The aim is to determine the pressure for which TiWO4 (Pmn2_1) attains a lattice parameter c of 4.7381 Å, within a tolerance of 0.0020 Å. The calculations are carried out in VASP with PBEsol. Calculations are available only at the following settings: 0, 2, 4, 6 and 8 GPa.

Starting at 0 GPa, the value obtained is 4.7712 Å. So far the result is too high. It is known that pressure usually shortens the lattice parameters. The search therefore moves to 4 GPa, which yields 4.7475 Å. A linear estimate based on the last two results places the target near 5.6 GPa. The closest setting that can be used is 6 GPa, and it yields 4.7374 Å. With this result inside the tolerance, the search is complete after three runs.